YSc (WC type): the biaxial strain in the (0001) plane that gives a chosen strain normal to the plane

For YSc (WC type), the biaxial strain in the (0001) plane is sought at which the strain normal to the plane equals 0.615 % to within 0.100 %. The runs use PBE in CP2K. Calculations can be done at -2.4, -1.2, +1.2 and +2.4 % and at no other setting.

The search begins at +2.4 %, with a result of -1.264 %.
It is known that a crystal that is stretched in a plane usually gets thinner across it. With the current value too low, the search continues at -1.2 %, which yields 0.680 %.
The result lies close enough to 0.615 %, so the search stops after two runs.